The search looks for the biaxial strain in the (001) plane that brings the band gap of GaB2N3 (Imm2) to 4.27 eV within 0.02 eV, using G0W0@PBEsol calculations in VASP 6.6.1. Before these calculations, each structure was relaxed with PBEsol. The available settings are -1.6, -0.8, 0, +0.8 and +1.6 %. Runs at other settings are not possible.

Starting at -1.6 %, the result is 3.95 eV.

Result of the first run, at the edge of the range: too low. The search therefore moves to the only side left and runs -0.8 %, obtaining 4.08 eV.

From a straight line through the last two results, the target lies near +0.37 %. At 0 %, the closest available setting, the result is 4.17 eV.

Drawing a straight line through the last two runs puts the target at about +0.89 %. The run at +0.8 %, nearest to it, gives 4.27 eV.

With this result inside the tolerance, the search for 4.27 eV is complete.